The aim was to identify, among 10 crystals that contain phosphorus, a crystal whose minimum direct gap is 3.52 eV to within 0.09 eV, with each candidate calculated in turn by G0W0@PBE in VASP. All calculations were carried out on structures that had been relaxed beforehand using PBEsol.

For every candidate, the mean atomic mass was available beforehand and is given below.

```
candidate             mean atomic mass (u)
Al2GaSbP2 (Imm2)                      51.2
Ga2BP3 (P3m1)                         40.5
Al3InAs3P (Cm)                        56.4
NaPF6 (Fm-3m)                         21.0
CuPN2 (I-42d)                         30.6
AlBP2 (R3m)                           24.9
Al4AsP3 (I-42m)                       34.5
BP (wurtzite)                         20.9
In4AsP3 (Cm)                          78.4
LiMgP (half-Heusler)                  20.7
```

Earlier results for crystals that contain phosphorus show that those with a higher mean atomic mass mostly have a smaller minimum direct gap. This guides the choice among the candidates.

A first calculation for Ga2BP3 gives 1.65 eV.

As the result is too low, CuPN2 was taken next because of its lower mean atomic mass, 30.6 u, and it gives 2.84 eV.

A linear estimate from the last two results places the target near a mean atomic mass of 24.9 u. The closest remaining candidate is AlBP2, with 24.9 u. It gives 2.32 eV.

The result for AlBP2 runs counter to the rule of thumb and lies further from the target, so the mean atomic mass does not settle the matter by itself. Being too low, this led us to a candidate with a lower mean atomic mass, namely LiMgP (20.7 u), for which the calculation gives 3.47 eV.

As this value agrees with 3.52 eV within the tolerance, this is the crystal sought, and the search ends here.